Searching crystals that contain tin for a given elastic constant C44

We search 13 crystals that contain tin for an elastic constant C44 of 25.95 GPa, within 3.00 GPa. The calculations use MACE-MPA-0 in MACE 0.3.16. One candidate is done at a time. From earlier calculations, the volume per atom is known for every candidate. It is listed below.

| candidate | structure | volume per atom (Å³) |
|---|---|---|
| Ba2CaSn3O9 | P4/mmm | 14.2 |
| NaTiSnBiO6 | R3 | 12.7 |
| Si2SnC | I-42d | 17.1 |
| Sn2PbO4 | P4_2/mbc | 18.7 |
| GeSnS2 | P4/mmm | 22.7 |
| BaAu2SnO4 | P-3m1 | 19.6 |
| CuAgAuSn | F-43m | 18.0 |
| Ge3Sn7Pb2 | P3m1 | 33.6 |
| AuPd2Sn | P4/mmm | 17.6 |
| KSn2BiO6 | P4/mmm | 13.7 |
| Cu3Au3Sn2 | P-6m2 | 17.5 |
| Ba3TiSn2O9 | P4/mmm | 14.1 |
| Sr2HfSnO6 | P4/m | 13.8 |

The choice rests on earlier results for crystals that contain tin. In these, the elastic constant C44 mostly falls as the volume per atom rises.

Start with BaAu2SnO4. Result: 11.88 GPa.

The value falls short. The choice moves to a smaller volume per atom: Si2SnC, at 17.1 Å³. It gives 28.05 GPa.

The result is within the tolerance. The search ends with this crystal.